We search for the biaxial strain in the (001) plane that brings the volume per atom of ZnCd2HgSe4 (Cm) to 27.90 Å³ within 0.05 Å³, using PET-OMat-S in UPET 0.3.1. We can run calculations only at -2, -1, 0, +1 and +2 %.

The first run, at 0 %, gives 28.44 Å³.

The current result is too high, and stretching a crystal usually gives it more volume. The search therefore tries -1 % next and obtains 28.19 Å³.

A straight line through the last two runs reaches the target at about -2.2 %. The nearest available setting is -2 %, which gives 27.92 Å³.

That result meets the tolerance, and the search ends after three runs.